The search covers 13 single layers, with the goal of an in-plane Young's modulus of 97.07 N/m to within 3.00 N/m. Candidates are calculated one by one with WC as implemented in SIESTA. Values of the mean nearest-neighbour distance for the candidates are known from earlier calculations and are collected below.

| candidate | mean nearest-neighbour distance (Å) |
|---|---|
| FeBr2 | 2.59 |
| TiSeS | 2.48 |
| GeSe2 | 2.59 |
| WSeS | 2.46 |
| NbS2 | 2.47 |
| TiSe2 | 2.56 |
| BiSbTeSe2 | 2.92 |
| PbSe | 2.83 |
| BSb | 2.16 |
| VS2 | 2.35 |
| MoSeS | 2.46 |
| WTeSe | 2.62 |
| TaS2 | 2.47 |

Among single layers, a larger mean nearest-neighbour distance has mostly gone with a lower in-plane Young's modulus in earlier results, and the search makes use of this. The calculation for PbSe, the first candidate, gives 53.38 N/m. Since the result is below the target, a crystal with a smaller mean nearest-neighbour distance is chosen next. This is TiSe2, whose mean nearest-neighbour distance is 2.56 Å, and its result is 64.27 N/m. This is too low, so the next candidate should have a smaller mean nearest-neighbour distance: VS2, with 2.35 Å. It gives 95.52 N/m. That result is within the tolerance, so this is the crystal that was sought.